This entry determines, by PBEsol calculations in VASP, the biaxial strain in the (0001) plane at which ZnSe (R3m) attains a density of 5.241 g/cm³ within 0.005 g/cm³. The available settings are limited to 0, +0.5, +1 and +1.5 %. No other settings can be run.

Beginning with 0 %, I get 5.348 g/cm³.

Because stretching a crystal usually lowers its density, a value that is too high tells me which side to search. I choose +0.5 % and obtain 5.311 g/cm³.

From the last two runs, a straight line points to about +1.45 %. At +1.5 %, the nearest available setting, the result is 5.240 g/cm³.

The result falls inside the tolerance, and I stop the search at this point.

The table below gathers every run from this entry, in the order I carried them out.

```
strain (%)  density (g/cm³)
0                     5.348
0.5                   5.311
1.5                   5.240
```